For In3Ru (P4_2/mnm), the band gap depends on strain along [001] under uniaxial stress. The aim is a value of 0.298 eV, within 0.007 eV. The calculations are done with r2SCAN in VASP. The settings at which a calculation may be performed are restricted to -3, -1.5, 0, +1.5 and +3 %.

Start at 0 %. The result is 0.398 eV. This is too high. One run does not show which way to go. So the second run is at +3 %. It gives 0.438 eV.

The value moved away from the target. The direction must change. A run at -1.5 % gives 0.355 eV. A linear estimate puts the target near -4.6 %. The nearest setting available is -3 %. There the result is 0.296 eV. The value is close enough to the target. No further runs are needed.

All runs are collected in the table below. The order is the order of calculation.

<table>
<tr><th>strain (%)</th><th>band gap (eV)</th></tr>
<tr><td>0</td><td>0.398</td></tr>
<tr><td>3</td><td>0.438</td></tr>
<tr><td>-1.5</td><td>0.355</td></tr>
<tr><td>-3</td><td>0.296</td></tr>
</table>